The goal is to find the share of C replaced by Si at which the density for C (diamond) comes to 3.16 g/cm³, within 0.05 g/cm³. I ran PBE calculations in SIESTA at several settings. Only 0, 25, 50, 87.5 and 100 % are available as settings for the runs, so intermediate values can't be checked directly.

The first run, at 25 %, gives 3.25 g/cm³. Too high. With only one point it isn't clear which way to move, so I tried 50 % next and got 3.13 g/cm³.

That's within the tolerance, so the search is done. Interpolated between the runs, the setting for exactly 3.16 g/cm³ is about 43.7 %.